At which share of Ge replaced by Sn does CaGaGeH (P3m1) have a transverse speed of sound of 2.720 km/s? We accept a deviation of 0.020 km/s. The calculations use PET-OMAD-S in UPET. Only the settings 0, 33.3, 66.7 and 100 % can be used for the runs.

First we calculate at 66.7 %. This gives 2.379 km/s.

The value is too low. We do not yet know the direction. A second run at 33.3 % gives 2.572 km/s.

From the last two runs, a straight line points to about 8 %. We use 0 %, the nearest available setting. The result is 2.726 km/s.

This is within the tolerance, so the search ends.